Targeting a specified volume per atom in MgAg2SnSe4 (I-42m) through control of biaxial strain in the (110) plane

At what biaxial strain in the (110) plane does MgAg2SnSe4 (I-42m) attain a volume per atom of 26.894 Å³, to within 0.040 Å³? Calculations with PBEsol in GPAW are used to answer this. Within this study, a crystal can be evaluated at -1.5, -0.75, 0, +0.75 and +1.5 % only.

A first calculation is made at 0 % and returns 26.743 Å³. So far the value is too low. It is known that stretching a crystal usually gives it more volume. The search therefore moves to +0.75 %, and the result is 26.918 Å³.

The target of 26.894 Å³ is thereby met within the tolerance, and the search stops here. An interpolation between runs places the exact value of 26.894 Å³ at approximately +0.647 %.